The question here is which of the 14 crystals of space group Pmm2 comes to a Young's modulus of 272 GPa, to within 20 GPa. Calculations are done one candidate at a time, with PET-OMat-S in UPET.

Previous calculations supply the volume per atom of each candidate, shown in the table that follows.

| candidate | volume per atom (Å³) |
|---|---|
| Ag12Sn3Sb | 19.6 |
| MnCoNi6 | 11.0 |
| AlGaIn2Sb4 | 33.2 |
| AlGaBiP | 26.6 |
| Sr2InSbS6 | 27.2 |
| TaNb2VN4 | 10.5 |
| In4SbAs3 | 31.3 |
| BaTiTe2H2 | 20.5 |
| Ru12WMo3 | 14.3 |
| Fe3Co4Ni5 | 11.0 |
| TaMoN2 | 10.6 |
| Nb3AlAgMo3 | 16.8 |
| Cd2Hg2SeS3 | 27.5 |
| YScIn2N4 | 13.1 |

Earlier results for crystals of space group Pmm2 show that those with a larger volume per atom mostly have a lower Young's modulus, and this guided the choice of candidates.

AlGaBiP is calculated first and gives 77 GPa. With the result too low, the next choice is Nb3AlAgMo3, which has a smaller volume per atom (16.8 Å³). The calculation gives 142 GPa. To bring the value up, a candidate with a smaller volume per atom is needed. TaNb2VN4, whose volume per atom is 10.5 Å³, gives 524 GPa. Draw a straight line through the last two results. It reaches the target near a volume per atom of 14.7 Å³. The closest remaining candidate is Ru12WMo3 (14.3 Å³), and it gives 285 GPa. As this is close enough to the target of 272 GPa, no further crystals were examined.